### Choosing the biaxial strain in the (0001) plane that gives Li2TaNbS6 (R3) a target density

The density of Li2TaNbS6 (R3) is to be brought to 4.091 g/cm³, within 0.010 g/cm³, by choosing the biaxial strain in the (0001) plane. Calculations use PET-OMat-S in UPET. Only the settings -2, -1, 0, +1 and +2 % are available for calculation.

At 0 %, the first run yields 4.044 g/cm³. The last result was too low. The relevant physical fact is that stretching a crystal usually lowers its density. Accordingly, -1 % was chosen next. This run gave 4.097 g/cm³. The target is met within the tolerance. The search ends with this run. Interpolation between the runs puts exactly 4.091 g/cm³ at about -0.89 %.